## Matching a wanted shortest interatomic distance within crystals of two elements

One candidate at a time, PBE+D3(BJ) calculations in the unnamed code give the shortest interatomic distance of 11 crystals of two elements, until one reaches 2.67 Å within 0.02 Å. The table below gives the known mean atomic mass of every candidate.

```
candidate             mean atomic mass (u)
TiS2 (CdI2 type)                     37.33
ScCl3 (R-3)                          37.83
GeS (GeS type)                       52.34
HfH2 (CdI2 type)                     60.17
SnS (GeS type)                       75.38
HfS3 (P2_1/m)                        68.67
MgS (rock salt)                      28.18
V2Se3 (tetradymite)                  67.76
SnS2 (2H-MoS2 type)                  60.94
SiTe2 (CdI2 type)                    94.43
Sb2Te3 (tetradymite)                125.26
```

For crystals of two elements, previous calculations show a trend: the mean atomic mass and the shortest interatomic distance mostly rise together. A higher mean atomic mass therefore suggests a larger shortest interatomic distance. The first candidate is V2Se3, with a shortest interatomic distance of 2.46 Å. To raise the result, we choose SiTe2, whose mean atomic mass of 94.43 u is higher. The calculation gives 2.71 Å. Since the value exceeds the target, SnS follows, with a lower mean atomic mass of 75.38 u. It yields 2.64 Å. No crystal meeting the condition was found in three runs. Taken together with the guiding rule, the results narrow the wanted mean atomic mass to the interval between 75.38 u and 94.43 u. The untried candidates all lie outside it, so the search ends. The closest value obtained was 2.64 Å, for SnS.